Matching a set refractive index at 589 nm within a group of crystals of space group P-4m2

Calculations with r2SCAN in VASP search 9 crystals of space group P-4m2 for a refractive index at 589 nm of 3.306, within 0.040. One candidate is calculated at a time.

The table lists the candidates with their band gap. The values come from earlier calculations.

| candidate | band gap (eV) |
|---|---|
| CdGeP2 | 0.00 |
| ScCuS2 | 1.49 |
| Li4AlGaRh2 | 0.00 |
| Fe4Co2SiGe | 0.00 |
| YCuS2 | 1.61 |
| TlCuS2 | 0.00 |
| CdSnP2 | 0.31 |
| CdPbP2 | 0.00 |
| CdSiP2 | 0.74 |

Earlier results for crystals of space group P-4m2 suggest a rule. A larger band gap mostly comes with a higher refractive index at 589 nm. Candidates were chosen with this in mind.

The first candidate is Fe4Co2SiGe. Its refractive index at 589 nm is 3.263. This lies below the target. A larger band gap is needed. CdSnP2 has 0.31 eV and gives 3.339. This crystal is the one sought. The search needed two runs in total.